For Ag2Pd (Immm), the pressure is adjusted until the Fermi velocity comes to 10.212 ×10⁵ m/s, within 0.020 ×10⁵ m/s. The Fermi velocity is calculated with PBE in FLEUR. Runs are available only at 0, 3, 6 and 9 GPa.

Starting at 0 GPa, the calculation gives 9.957 ×10⁵ m/s. The starting setting was the most extreme one available. Its value fell short of the target. Settings on the far side do not exist, so the search moved the other way. With 3 GPa, the value is 10.093 ×10⁵ m/s. From a straight line through the last two runs, the target lies at about 5.6 GPa. At 6 GPa, the nearest setting, the result is 10.210 ×10⁵ m/s. The search finished after three runs. The last result is within the tolerance.